Using PBEsol in VASP, we determine the biaxial strain in the (001) plane at which Ca3FeCu2O6 (P4/mmm) attains a maximum atomic spin moment of 2.799 μB, to within 0.008 μB. We compute this quantity only at 0, +0.5, +1 and +1.5 %.

Starting at 0 %, we obtain a value of 2.764 μB. The search starts at one end of the range, where the value turns out too low. The remaining settings all lie on one side, and the run with +0.5 % returns 2.804 μB. The result meets the tolerance, and no further runs are needed. The runs, interpolated, reach precisely 2.799 μB at approximately +0.438 %.